# The mean nearest-neighbour distance of SrRuO3 (I4/mcm) as a function of biaxial strain in the (001) plane

The question is which biaxial strain in the (001) plane gives SrRuO3 (I4/mcm) a mean nearest-neighbour distance of 2.115 Å, within 0.001 Å. Runs at several settings with MACE-MPA-0 in MACE 0.3.16 answer it. For reference, the available settings are -2.4, -1.6, -0.8 and 0 %, and no others.

Starting at 0 %, the calculation gives 2.122 Å.

So far the result is too high, and stretching a crystal usually moves its atoms apart. The search therefore continues with -0.8 %, and the value becomes 2.118 Å.

The last two points define a straight line that meets the target at about -1.40 %. At -1.6 %, the closest available setting, the value is 2.114 Å.

This meets the target: at -1.6 %, the value is 2.114 Å, after three runs in all.

For reference, the runs above are collected below in the order they were made.

```
strain (%),mean nearest-neighbour distance (Å)
0,2.122
-0.8,2.118
-1.6,2.114
```